From a set of 12 crystals that contain lead, a crystal with a formation energy of -0.68 eV/atom is sought, with a tolerance of 0.10 eV/atom. The formation energy is computed for one candidate at a time using r2SCAN in VASP.

The mean nearest-neighbour distance of each candidate is known from earlier calculations and is listed below.

```
candidate                  mean nearest-neighbour distance (Å)
MgPb3S4 (Pm-3m)                                          2.920
Pb6SeS5 (P-6m2)                                          2.917
CdPb2SeS2 (I4/mmm)                                       2.795
ZnPbP2 (P-4m2)                                           2.442
PbTiO3 (cubic perovskite)                                2.127
Ge5Sn2Pb (P3m1)                                          2.590
GePb (P-3m1)                                             2.668
K2PbIF6 (Fm-3m)                                          2.457
Ti2SnPb3O9 (P4mm)                                        2.056
Sn8Pb2Te5Se5 (Cm)                                        2.932
CaRu2PbO6 (I-42m)                                        2.090
BaTiPbO4 (I4mm)                                          2.157
```

For crystals that contain lead, previous results indicate that the formation energy is mostly higher where the mean nearest-neighbour distance is larger. The next candidate is chosen on this basis.

Starting with BaTiPbO4, the result obtained is -2.71 eV/atom. Being below the target, this result points to a crystal with a larger mean nearest-neighbour distance. CdPb2SeS2, whose mean nearest-neighbour distance is 2.795 Å, gives -0.66 eV/atom. This is the crystal that was sought, and the search concludes here.